Biaxial strain in the (11-20) plane as a means of setting the in-plane stress of GaCuO2 (P6_3/mmc)

The aim is to identify the biaxial strain in the (11-20) plane for which GaCuO2 (P6_3/mmc) exhibits an in-plane stress of 3.3 GPa within 0.4 GPa. The calculations employ LDA as implemented in VASP. In the present work, only the settings -1, -0.5, +0.5 and +1 % were accessible to calculation.

At +1 %, the first result is 4.3 GPa. The current value is too high. As more stretching needs more tensile stress, the appropriate next setting is +0.5 %, for which the calculation returned 2.1 GPa. The search concludes without a suitable setting. Between the neighbouring settings +0.5 % and +1 % the result passes through the target of 3.3 GPa, yet neither value is within the tolerance. Of the two, +1 % comes closest, with 4.3 GPa, and a linear estimate places the target at roughly +0.77 %.